I search 8 crystals of three elements for a refractive index of 2.39 ± 0.04, calculating one candidate after another with r2SCAN in the unnamed code. For each candidate, the minimum direct gap is already known from earlier calculations:

| candidate | structure | minimum direct gap (eV) |
|---|---|---|
| Li2HfF6 | P-31m | 8.4 |
| Ga4AsP3 | R3m | 1.7 |
| AlAgS2 | P6_3/mmc | 2.3 |
| AlIn3P4 | P-43m | 1.7 |
| MgZnSe2 | R3m | 2.2 |
| MgZnO2 | R3m | 2.0 |
| SrTiO3 | I4/mcm | 2.3 |
| La3NbO7 | Cmcm | 3.5 |

Within crystals of three elements, earlier results link a larger minimum direct gap to a lower refractive index in most cases. I let this steer the search.

I start with Li2HfF6, which gives 1.49. Since the value falls short, I move to a smaller minimum direct gap and choose La3NbO7 (3.5 eV). The result is 2.16. The result is below the target. Next is SrTiO3, whose minimum direct gap is smaller at 2.3 eV. It gives 2.38. This crystal meets the target, which ends the search after three runs.